Calculations with GLLB-SC in GPAW, done one candidate at a time, were used to find which of 12 crystals that contain magnesium has an effective electron mass of 0.37 mₑ, within 0.01 mₑ. Geometries come from an earlier relaxation with PBEsol. Each candidate already has a calculated minimum direct gap from earlier work. These are the values:

```
candidate   structure  minimum direct gap (eV)
MgSiN2         Pna2_1                     7.06
MgTe         wurtzite                     4.57
MgHgS2           P3m1                     1.87
MgZnHg2S4        P3m1                     1.09
MgZnHgS3         P3m1                     2.12
Mg3SbP           P3m1                     1.98
Mg5HgTe5S          Cm                     2.61
Mg4ZnCdAs4         Pm                     1.21
MgGeN2           P3m1                     1.28
MgScSe2I        I-4m2                     3.78
MgZn3Se2S2       P3m1                     3.14
MgAl2O4        spinel                     8.95
```

Among crystals that contain magnesium, a larger minimum direct gap has mostly gone with a larger effective electron mass in earlier results, so the search uses that. First candidate: MgHgS2, with an effective electron mass of 0.17 mₑ. Since the value is too low, a larger minimum direct gap is needed. MgTe, with 4.57 eV, gives 0.21 mₑ. The result is too low. MgSiN2, whose minimum direct gap is 7.06 eV and so larger, gives 0.37 mₑ. That is close enough to 0.37 mₑ to be within the tolerance, so this crystal is the one sought.